# Finding a suitable maximum zone-centre phonon frequency without LO shift among crystals that contain phosphorus

Among 11 crystals that contain phosphorus, we look for one with a maximum zone-centre phonon frequency without LO shift of 280.65 cm⁻¹, within 20.00 cm⁻¹. The maximum zone-centre phonon frequency without LO shift is calculated with PBE using VASP, for one candidate after another. For each candidate, the bulk modulus is known from earlier calculations:

| candidate | bulk modulus (GPa) |
|---|---|
| LiPSe2 (P4/mmm) | 63 |
| Al2BP2N (P3m1) | 109 |
| Ga3As2P (I-4m2) | 66 |
| Al4SbAsP2 (Cm) | 68 |
| In3As2P (Imm2) | 52 |
| Al4As3P (Amm2) | 71 |
| Si2P2O (Cmc2_1) | 38 |
| YPO4 (I4_1/amd) | 132 |
| OsAsP (Pmn2_1) | 187 |
| AlIn2Sb2P (P3m1) | 46 |
| Mg2PI (P3m1) | 44 |

Earlier results for crystals that contain phosphorus show that those with a higher bulk modulus mostly have a higher maximum zone-centre phonon frequency without LO shift, and this guides the choice of candidates.

For the first candidate, LiPSe2, the maximum zone-centre phonon frequency without LO shift is 348.25 cm⁻¹.

Too high. In3As2P, with a lower bulk modulus of 52 GPa, comes next. It yields 292.65 cm⁻¹.

Since the result lies within the tolerance of the target, this is the crystal we were searching for.